Identification of a crystal with a prescribed electronic permittivity among crystals of space group Pnnm

Calculations with r2SCAN+D4 in the unnamed code are performed on one candidate at a time to find which of 8 crystals of space group Pnnm has an electronic permittivity of 3.1, within 0.2. The minimum direct gap of each candidate, known from earlier calculations, is listed in the following table.

| candidate | minimum direct gap (eV) |
|---|---|
| AlSe | 1.9 |
| InSe | 1.6 |
| CaF2 | 7.6 |
| GaSe | 2.1 |
| CaBr2 | 5.1 |
| CaCl2 | 6.1 |
| CaI2 | 3.9 |
| GaS | 2.5 |

Earlier results for crystals of space group Pnnm show that those with a larger minimum direct gap mostly have a lower electronic permittivity. This trend was used to guide the choice of candidates. A value of 6.5 is found for the first candidate, GaS. The value is too high, and CaBr2, having a larger minimum direct gap of 5.1 eV, is therefore examined. It gives 3.1. This crystal meets the target within the tolerance and is thus the one being looked for.